## The lattice parameter c of AlGa2Sb3 (Imm2) as a function of pressure

I looked for the pressure at which AlGa2Sb3 (Imm2) has a lattice parameter c of 6.1029 Å, allowing 0.0100 Å either way, and used PBE in VASP for every run. Runs can be done at 0, 1.5, 3, 4.5 and 6 GPa and at no other setting.

I began with a run at 0 GPa and got 6.1994 Å.

The value so far is too high. Since pressure usually shortens the lattice parameters, I moved to 3 GPa, which gave 6.0836 Å.

The runs at 0 GPa and 3 GPa bracket the target. I tried 1.5 GPa, in between, and got 6.1379 Å.

This search ended without a match. 1.5 GPa and 3 GPa are next to each other among the available settings, and their results enclose 6.1029 Å, yet both fall outside the tolerance. I record 3 GPa as the closest, with 6.0836 Å. Interpolating linearly between them puts the target at about 2.5 GPa.